I want to find the biaxial strain in the (001) plane at which the density of Ge6Te5Se (Cm) reaches 5.76 g/cm³, within 0.01 g/cm³, using PET-OMat-S calculations in UPET. My runs have to be done at one of -2, -1, 0, +1 and +2 %.

First setting tried: −2 %. Result: 5.90 g/cm³. Result is too high. From physics, stretching a crystal usually lowers its density. Next I ran −1 %, and it gave 5.84 g/cm³. A straight line through the last two runs reaches the target at about +0.3 %. The nearest setting available is 0 %, which gives 5.76 g/cm³. That matches 5.76 g/cm³ within tolerance. Done.